In this exercise we ask at which biaxial strain in the (001) plane the volume per atom of CdCu2SnS4 (I-42m) reaches 21.70 Å³, within 0.03 Å³. We answer it with PBE+D3 calculations in CP2K. For this exercise, a calculation can be done at -2.4, -1.2, 0, +1.2 and +2.4 %, but not in between or beyond these values.

At 0 %, the first calculation gives 21.37 Å³.
The value so far is too low. Since stretching a crystal usually gives it more volume, the next setting should be +1.2 %. It gives 21.53 Å³.
From the last two results, a straight line suggests about +2.5 %. So we try +2.4 %, the nearest available setting. The result is 21.68 Å³.
That is within the tolerance of the target, so no further runs are needed.